## Biaxial strain in the (0001) plane as a means of setting the Fermi velocity of LaPd2 (P6/mmm)

For LaPd2 (P6/mmm), the biaxial strain in the (0001) plane is sought that yields a Fermi velocity of 4.53 ×10⁵ m/s, with a tolerance of 0.02 ×10⁵ m/s. Answers are obtained from r2SCAN calculations carried out with Quantum ESPRESSO. Structural relaxation preceded the present calculations and was carried out with PBEsol. The available runs are restricted to settings of -2, -1, 0, +1 and +2 %.

We begin at -2 %, which gives 4.36 ×10⁵ m/s.

A result that is too low at the outermost setting leaves only one direction open. The subsequent run therefore used -1 %, for which the value was 4.54 ×10⁵ m/s.

This value lies within the tolerance, and the search therefore ends after two runs.